Tuning the uniaxial stress of SiGe2Sn (P3m1) through the strain along [1-100] under uniaxial stress

We look for the strain along [1-100] under uniaxial stress that brings the uniaxial stress of SiGe2Sn (P3m1) to −1.444 GPa (tolerance 0.300 GPa), calculating with PBE in GPAW. The available settings are -3, -1.5, +1.5 and +3 %, and no others.

The search begins at +1.5 %, with a result of 1.387 GPa. So far the result is too high. We know that more stretching needs more tensile stress. That points to −1.5 %, which gives −1.365 GPa. Good enough. The search is finished.